To find a crystal with a surface energy of 0.897 J/m², within 0.070 J/m², among 14 films with (110) faces, the candidates are calculated successively with PET-MAD-S 1.6 in UPET.

For each candidate, the mean nearest-neighbour distance has been determined in earlier calculations. These values are collected below.

```
candidate      crystal structure    film  mean nearest-neighbour distance (Å)
BSi2As(110)                I-42d   5.4 Å                                 2.02
LiPd2Ge(110)             Heusler   8.5 Å                                 2.54
Li(110)                      bcc   7.3 Å                                 2.94
HfPtGe(110)         half-Heusler  10.8 Å                                 2.61
Al4CuW(110)                 Cmme   6.7 Å                                 2.54
NbP(110)                  I4_1md   4.7 Å                                 2.49
In2Si2O7(110)               C2/m  10.5 Å                                 1.72
InAu3Sb2(110)             I4/mmm   8.4 Å                                 2.77
LaZn(110)              CsCl type  13.3 Å                                 3.17
GaAlN2(110)               P4/mmm  14.5 Å                                 2.05
BaTe(110)              rock salt  12.5 Å                                 3.43
Cs2SnCl6(110)              Fm-3m   7.3 Å                                 2.69
ZnBeSe2(110)               I-42d   9.7 Å                                 2.25
ScN(110)               rock salt   8.0 Å                                 2.15
```

For films with (110) faces, earlier results suggest that a larger mean nearest-neighbour distance usually accompanies a lower surface energy, and the candidates are chosen with this in mind.

For InAu3Sb2(110), the first candidate, the calculation yields 0.353 J/m².

This result is too low, so a crystal with a smaller mean nearest-neighbour distance is taken next: LiPd2Ge(110), with a mean nearest-neighbour distance of 2.54 Å. It gives 0.895 J/m².

Accordingly, this is the crystal that was looked for, and no further candidates need be examined.